### Locating the biaxial strain in the (111) plane at which ZrCu (CsCl type) reaches a target density

The target is a density of 7.73 g/cm³ for ZrCu (CsCl type), with a tolerance of 0.01 g/cm³. We vary the biaxial strain in the (111) plane and calculate each setting with PBEsol in VASP 6.6.1. The choice is limited to -1, 0, +1 and +2 %. Runs at other settings are not possible.

We start at 0 % and obtain 7.65 g/cm³.

The result so far is too low, and stretching a crystal usually lowers its density. On that basis the search continues with −1 %, which returns 7.72 g/cm³.

Since this is within the tolerance, we stop here.